# Search over biaxial strain in the (001) plane for a specified band gap of MgZnO2 (Pm)

The aim is to find the biaxial strain in the (001) plane that brings the band gap of MgZnO2 (Pm) to 2.158 eV, within a tolerance of 0.008 eV. The calculations are carried out with LDA in SIESTA. Prior to these calculations, all structures had been relaxed using PBE. The accessible settings are limited to -1, -0.5, 0, +0.5 and +1 %, and the answer is therefore confined to these values.

The series began at -0.5 %, with a result of 2.279 eV. As the value is too high and the direction is not yet known, a second point was calculated at -1 %. The result was 2.313 eV. According to a linear estimate based on the last two runs, the target lies at about +1.28 %. The nearest possible setting is +1 %, and it gave 2.163 eV. This result falls within the accepted tolerance around the target of 2.158 eV. No further setting was tested.